**Determination of the strain along [010] under uniaxial stress at which WMo3 (Cmmm) attains a given minimum optical phonon frequency**

The question to be answered is at which strain along [010] under uniaxial stress the minimum optical phonon frequency of WMo3 (Cmmm) reaches 96.28 cm⁻¹, within 0.60 cm⁻¹. It is answered by calculations with PBEsol in VASP. The settings at which a calculation may be performed are restricted to -4.5, -3, -1.5 and 0 %.

The search is begun at -1.5 %, where 100.66 cm⁻¹ is found.

A value above the target is obtained, and a second point is needed to see the trend. At 0 %, the result is 103.63 cm⁻¹.

As the last step led away from the target, the next run is placed on the other side, at -3 %, giving 97.69 cm⁻¹.

The last step went in the right direction but not far enough, so the setting is moved further, to -4.5 %. This gives 94.66 cm⁻¹.

The target of 96.28 cm⁻¹ cannot be met with the available settings. It falls between the results for the adjacent settings -4.5 % and -3 %, neither of which is close enough. The setting -3 % is the nearest, with 97.69 cm⁻¹. By straight-line interpolation, the target would be reached at about -3.7 %.